Calculations with PBE+D3(BJ) in GPAW were performed for one candidate at a time, in order to identify among 8 sheets that contain indium one whose minimum direct gap is 0.98 eV, within 0.03 eV.

The mean nearest-neighbour distance of each candidate, as known from earlier calculations, is listed in the following table.

| candidate | form | mean nearest-neighbour distance (Å) |
|---|---|---|
| InTe | turned 180°, Te over In | 2.8151 |
| Ga4In2Se3S3 | single layer | 2.4326 |
| AlInS3 | 3 layers | 2.3978 |
| ScInTe2S | single layer | 2.7511 |
| Ga3InSe4 | 2 layers | 2.4973 |
| InSbTe2S | 2 layers | 2.8434 |
| InSb3Te3Se3 | single layer | 2.8396 |
| Ga2In2TeSe3 | single layer | 2.5473 |

Earlier results for sheets that contain indium show that those with a larger mean nearest-neighbour distance mostly have a smaller minimum direct gap. This relation was used to guide the choice of candidates.

First, InTe was calculated, yielding a minimum direct gap of 1.15 eV.

As the value exceeded the target, InSbTe2S, whose mean nearest-neighbour distance is larger at 2.8434 Å, was calculated next and gave 0.79 eV.

According to a linear estimate, a mean nearest-neighbour distance of about 2.8285 Å is required. The nearest candidate left is InSb3Te3Se3, at 2.8396 Å, which gave 0.83 eV.

The search was concluded without a match. On the basis of the results obtained and the rule by which the search was guided, the sought crystal would be expected to have a mean nearest-neighbour distance between 2.8151 Å and 2.8396 Å, but none of the remaining untried candidates falls in that range. The closest value found was that of InSb3Te3Se3, at 0.83 eV.